Finding the strain along [0001] under uniaxial stress that gives Mg4MnO5 (R-3m) its wanted mean nearest-neighbour distance

We ask at which strain along [0001] under uniaxial stress the mean nearest-neighbour distance of Mg4MnO5 (R-3m) reaches 2.1287 Å, within 0.0006 Å, and answer this with calculations using rigid-ion Morse in LAMMPS. Only the settings -1.6, -0.8, 0, +0.8 and +1.6 % enter the calculations, so the answer must come from among them.

At 0 %, the first calculation yields 2.1344 Å.

The value so far is too high. Since stretching a crystal usually moves its atoms apart, the search moves to -1.6 %, which gives 2.1291 Å.

This is within the tolerance of the target value, so the search ends.